# Finding the share of S replaced by Se that gives TaNbWS6 (Cm) the wanted volume per atom

To find out at which share of S replaced by Se the volume per atom of TaNbWS6 (Cm) equals 20.092 Å³ within 0.070 Å³, a series of PBE+D3(BJ) runs was made in the unnamed code. We only have calculations at 0, 33.3, 66.7, 83.3 and 100 %, so those are the settings to choose from.

Starting at 66.7 %, we get 19.905 Å³.

That is too low, and one run doesn't show which way to go, so a second run follows at 33.3 %. It gives 19.015 Å³.

The direction was wrong. Going the other way, the next run at 83.3 % gives 20.267 Å³.

No setting hits the target of 20.092 Å³. The results for 66.7 % and 83.3 %, which are neighbours, lie on either side of it, but neither is within the tolerance. The closer of the two is 83.3 %, with 20.267 Å³. A straight line between the two results reaches the target at about 75 %.